This search determines the biaxial strain in the (100) plane that gives AlGaCo2 (P4/mmm) a volume per atom of 11.86 Å³ within 0.01 Å³. Each run is a PBE calculation in VASP. No runs can be made at settings other than -0.8, 0, +0.8 and +1.6 %.

The search begins at 0 %, which gives 11.77 Å³. The last result is too low. Given that stretching a crystal usually gives it more volume, the search moves to +0.8 %. This setting yields 11.86 Å³. The result lies close enough to the target of 11.86 Å³, so no further run is needed.